Of 12 films that contain niobium, one was sought with a work function of 3.311 eV, within 0.060 eV. The work function was calculated candidate by candidate, using r2SCAN in VASP. The mean nearest-neighbour distance of each candidate was already known from earlier calculations:

| candidate | crystal structure | film | mean nearest-neighbour distance (Å) |
|---|---|---|---|
| Nb2VCN2(001) | I4/mmm | 6.7 Å | 2.096 |
| ZrTiNbN3(110) | I4mm | 6.6 Å | 2.106 |
| NbAlCo2(110) | P4/mmm | 3.9 Å | 2.461 |
| TiNbGe4(110) | F222 | 6.5 Å | 2.539 |
| NbN(10-10) | NiAs type | 7.7 Å | 2.157 |
| NbAl6W(010) | C2/m | 3.9 Å | 2.604 |
| TiNbSi2Ge2(100) | C2 | 6.4 Å | 2.569 |
| NbSi3C4(11-20) | R3m | 7.8 Å | 1.860 |
| TiNbC2(11-20) | R-3m | 6.2 Å | 2.069 |
| Nb2Cr2CN(110) | P4mm | 8.6 Å | 2.043 |
| NbW(010) | Cmmm | 6.8 Å | 2.747 |
| Nb2C(11-20) | CdI2 type | 6.2 Å | 2.107 |

Guide for the choice: in earlier results for films that contain niobium, those with a larger mean nearest-neighbour distance mostly also had a larger work function.

1. The first crystal calculated was Nb2VCN2(001), with a result of 2.934 eV.
2. Result too low. Moved to a larger mean nearest-neighbour distance with Nb2C(11-20) (2.107 Å): 3.272 eV.

That matched the target of 3.311 eV within the tolerance, and the search among crystals stopped here.